Task: among 15 crystals that contain aluminium, find one whose c-axis phonon-limited resistivity at 300 K is 18 μΩ cm, within 2 μΩ cm. The c-axis phonon-limited resistivity at 300 K comes from r2SCAN calculations in the unnamed plane-wave code, done one at a time. Previous calculations provide the Drude plasma energy for all candidates:

| candidate | structure | Drude plasma energy (eV) |
|---|---|---|
| AlGaRu2 | P4/mmm | 7.42 |
| Al3NiRhRu | P4mm | 4.41 |
| AlCu3 | I4/mmm | 8.64 |
| AlGa2AsN2 | P3m1 | 2.54 |
| TaAl3Ni2 | P4/mmm | 4.77 |
| Hf2Al3Rh | R-3m | 4.06 |
| Ta2Al3Ni | R-3m | 3.58 |
| Hf2AlC | R-3m | 4.29 |
| LaAlSi | P-6m2 | 2.38 |
| AlNiCu2 | P4/mmm | 6.53 |
| TiAl2Ag | P-6m2 | 3.85 |
| Al3Co2Ag | P4/mmm | 4.25 |
| SrAlSi | P-6m2 | 4.00 |
| TaAlC2 | R-3m | 4.60 |
| Al2Cu | P-3m1 | 7.71 |

The search relies on a trend seen in earlier results for crystals that contain aluminium. Those with a higher Drude plasma energy mostly have a lower c-axis phonon-limited resistivity at 300 K. The search starts with Al3Co2Ag, which gives 11 μΩ cm. Too low. The search moves to a lower Drude plasma energy and takes TiAl2Ag (3.85 eV). Its result is 62 μΩ cm. Too high. The search moves to a higher Drude plasma energy and takes Hf2Al3Rh (4.06 eV). Its result is 19 μΩ cm. This crystal meets the target, which ends the search after three runs.